The question is which of 13 films with (11-20) faces has an electron affinity of 3.724 eV, within 0.040 eV. I calculated the electron affinity for one candidate at a time, with PBEsol in Quantum ESPRESSO 7.5.

The band gap of every candidate is already known from earlier calculations. I have listed them below.

```
candidate          crystal structure                    film  band gap (eV)
GaIn4As2P3(11-20)                R3m                   6.2 Å          0.464
Ga2InSbP2(11-20)                P3m1                   6.1 Å          0.212
SnPb4Te5(11-20)                 R-3m                   4.5 Å          0.943
Pb2TeS(11-20)                   P3m1                   8.6 Å          0.598
Na2HCl(11-20)                      –  7 Å, Cl at the surface          3.327
AlGa2N3(11-20)                  P3m1                   4.7 Å          1.365
CaPbS2(11-20)                   R-3m                   6.1 Å          0.336
AlP(11-20)                  wurtzite                  17.4 Å          1.722
InAgSeS(11-20)                   R3m                   3.8 Å          2.526
MgZnHgTe3(11-20)                P3m1                   9.0 Å          1.438
Ga2InAs2P(11-20)                P3m1                   8.1 Å          1.071
AlGaCu2O4(11-20)               P-3m1                   7.3 Å          0.946
Al3GaBiAs3(11-20)                R3m                  10.3 Å          0.277
```

For films with (11-20) faces, earlier results link the two properties in opposite directions. Those with a larger band gap mostly have a smaller electron affinity. I picked candidates on that basis. Na2HCl(11-20) came first. Its electron affinity is 1.459 eV. The result is below the target. I moved to a crystal with a smaller band gap, Pb2TeS(11-20) with 0.598 eV. It comes out at 3.891 eV. Joining the last two results with a straight line, the target falls at a band gap of about 0.785 eV. Of the remaining crystals, SnPb4Te5(11-20) is closest, at 0.943 eV. It gives 3.705 eV. That settles it, after three runs in total.